**A wanted minimum direct gap among crystals of two elements: work so far**

Among 10 crystals of two elements, I am looking for one with a minimum direct gap of 1.946 eV, within 0.100 eV. I calculate the minimum direct gap one candidate at a time with r2SCAN+rVV10 in the unnamed code. Before choosing, I collected the mean nearest-neighbour distance of each candidate from earlier calculations, as shown in the following table.

```
candidate	structure	mean nearest-neighbour distance (Å)
SiO2	P6_222	1.6066
SrO2	I4/mmm	1.8478
CS2	Pnma	1.5529
InS	C2/m	2.5468
TiO2	I4_1/amd	1.9296
MoTe2	R3m	2.7207
HfO2	P2_1/c	2.0722
FeSi	P2_13	2.2509
Tl2O	R-3m	2.5238
YP5	P2_1/m	2.2941
```

For crystals of two elements, the minimum direct gap is mostly smaller where the mean nearest-neighbour distance is larger, according to earlier results. This guided my choice. The first candidate is TiO2, with a minimum direct gap of 2.869 eV. Above target, so the next candidate is HfO2, with a larger mean nearest-neighbour distance of 2.0722 Å. It gives 4.665 eV. For HfO2 the value moved the wrong way, contrary to what the rule of thumb suggests. So the mean nearest-neighbour distance does not decide everything, and I carry on. Since the result is too high, I moved to MoTe2, whose mean nearest-neighbour distance is larger at 2.7207 Å. The result is 1.152 eV. From a linear estimate over the last two runs, the mean nearest-neighbour distance should be about 2.5741 Å. The closest remaining candidate is InS at 2.5468 Å, which gives 1.938 eV. The calculation for InS gives 1.938 eV, which meets the target. I needed four runs.